At what biaxial strain in the (0001) plane does the band gap of Y4Zr3HfO14 (R-3m) come to 2.845 eV, within 0.010 eV? Calculations with PBEsol in Quantum ESPRESSO answer this. The available settings are limited to -3, -1.5, 0, +1.5 and +3 %.

Starting at +3 %, the result is 2.879 eV.

The first run already used a setting at one end of the range, and its result came out too high. That leaves only the settings on one side, so the next run uses 0 %, which gives 2.841 eV. That is within the tolerance, so the search ends here.